Calculations with PET-OMat-S, run in UPET 0.3.1, were used to find the biaxial strain in the (100) plane that brings the strain normal to the plane of HfTi2NbSi4 (Pmmm) to -0.9 %, allowing a deviation of 0.2 %. Calculations for this entry are available only at -1.6, -0.8, +0.8 and +1.6 %.

A first calculation at -0.8 % returns 0.8 %.

Given that a crystal that is stretched in a plane usually gets thinner across it, a result that is too high calls for a move toward +0.8 %. The run there gives -0.8 %. With this the result falls inside the tolerance, so no further runs are needed.